For 12 crystals that contain iridium, the net spin moment per atom is computed one by one with PBEsol using VASP, until a value of 0.74 μB within 0.04 μB is found. The table below lists the candidates together with their density of states near the Fermi level, as obtained in earlier calculations.

```
candidate            DOS within 0.2 eV of the Fermi level (states/eV per atom)
Co4NiCu2Ir (P2/m)                                                        1.223
Al4CoNiIr2 (P4/mmm)                                                      0.416
KMnIrAs2 (I-4m2)                                                         0.360
Ga3Co2Ir (P4/mmm)                                                        0.427
Co2IrRu (P4/mmm)                                                         1.267
Co3IrSi4 (Pm)                                                            0.429
Co2AgIr (P4/mmm)                                                         1.217
V2Cu3Ir3 (P-4m2)                                                         0.926
Co3IrRu2 (P-3m1)                                                         1.132
Co2PtIr (I-4m2)                                                          1.492
Al2FeIr (Heusler)                                                        0.653
Al5Ag2IrRu (Pmm2)                                                        0.684
```

Earlier results for crystals that contain iridium show that a higher density of states near the Fermi level mostly goes with a larger net spin moment per atom. This is used to guide the choice of candidates. For Co4NiCu2Ir, the first candidate, a net spin moment per atom of 0.93 μB is calculated. The value exceeds the target. Next, Co3IrRu2 is chosen for its lower density of states near the Fermi level (1.132 states/eV per atom), and 0.76 μB is obtained. The target, 0.74 μB, is met by this crystal, which is therefore the one sought.